The aim is to find which of 9 crystals of space group R-3m has a minimum direct gap of 1.276 eV, within 0.070 eV. The minimum direct gap is calculated for one candidate at a time with LDA in Quantum ESPRESSO 7.5.

Known values of the mean atomic mass for all candidates are given in the table.

```
candidate,mean atomic mass (u)
Ba2NCl,81
KScO2,29
YAlN2,36
Sc4InN5,36
YTlSe2,113
Pb2TeSe,155
Pb2TeS,144
Ca2PCl,37
Y3InN4,55
```

Earlier results for crystals of space group R-3m show that a higher mean atomic mass mostly goes with a smaller minimum direct gap. This tendency guided the choice of candidates.

1. The first calculation, for Ca2PCl, yields a minimum direct gap of 1.405 eV.
2. To lower the result, a candidate with a higher mean atomic mass is selected: Y3InN4 (55 u), giving 1.341 eV.

As the result lies within the tolerance, the search ended with this crystal.